To find which of 8 crystals with the half-Heusler structure that contain tin reaches an elastic constant C44 of 57 GPa within 2 GPa, calculations with PET-MAD-S 1.6 in UPET 0.3.1 are made candidate by candidate.

For each candidate, earlier calculations give the formation energy shown in the table.

| candidate | formation energy (eV/atom) |
|---|---|
| ScCuSn | −0.5909 |
| KInSn | −0.1766 |
| SnNF | −0.8320 |
| LiScSn | −0.3973 |
| InPtSn | −0.5692 |
| InAgSn | 0.1340 |
| ScAuSn | −0.8392 |
| LiAlSn | −0.2322 |

Among crystals with the half-Heusler structure that contain tin, a higher formation energy has mostly gone with a lower elastic constant C44 in earlier results, and this guides the search. The search starts with KInSn, which gives 11 GPa. Next, because the value is too low, comes ScAuSn, whose formation energy of −0.8392 eV/atom is lower. Its result is 56 GPa. Since this is within the tolerance of the target value, this crystal is the one that was looked for, found after two runs.